I want to find, among 8 crystals of 5 elements, one with an effective electron mass of 0.47 mₑ within 0.02 mₑ. Each candidate is calculated separately with rSCAN in VASP 6.6.1. I did not relax the structures again, as this had been done beforehand with PBEsol. Earlier calculations give the band gap of each candidate, as listed below.

| candidate | band gap (eV) |
|---|---|
| CaLiSiHO4 (P2_1) | 5.629 |
| AlGa3In2As5P (Cm) | 0.829 |
| BaSrZrTiO6 (Pmmm) | 2.716 |
| CaLiSnHO4 (P2_1) | 3.207 |
| Mg3ZnCd2Se3S3 (P31m) | 2.179 |
| CaLiGeHO4 (P2_1) | 4.548 |
| AlGa3In2As3P3 (Cm) | 1.164 |
| AlGa3In2AsP5 (Cm) | 1.431 |

I choose using a trend from earlier results for crystals of 5 elements: where the band gap is larger, the effective electron mass is mostly larger as well.

First I calculate Mg3ZnCd2Se3S3: 0.18 mₑ.

Since that falls short, I pick CaLiGeHO4, with the larger band gap of 4.548 eV. Its result is 0.48 mₑ.

The result is within the tolerance, so this is the crystal I wanted.